### Screening crystals of space group Pnma for a chosen value of the density

Which of 14 crystals of space group Pnma has a density of 5.9 g/cm³, within 0.3 g/cm³, is settled here by calculating the candidates one after another with PBEsol in GPAW 26.7.0. For all candidates, the known mean atomic mass is given in the following table.

```
candidate  mean atomic mass (u)
HfPtSi                   133.89
LuYO3                     62.37
ZrPtSi                   104.80
TiCoSi                    44.96
FeB2                      25.82
SrSnO3                    50.87
NaZnF3                    29.07
Cs2Te                    131.14
InSe                      96.90
TiPtSi                    90.34
Co2P                      49.61
HfIn                     146.66
BaCl2                     69.41
BiF3                      66.49
```

For crystals of space group Pnma, earlier results indicate that a higher mean atomic mass usually comes with a higher density. The search uses this as a guide.

Starting with BiF3, the calculation gives 8.3 g/cm³.

To bring the value down, the next candidate is NaZnF3, whose mean atomic mass is lower at 29.07 u. The result is 4.1 g/cm³.

According to a linear estimate from the last two results, the target lies at a mean atomic mass of about 45.11 u. Among those left, TiCoSi is nearest (44.96 u) and gives 5.9 g/cm³.

With this result inside the tolerance, the search among crystals ends after three runs.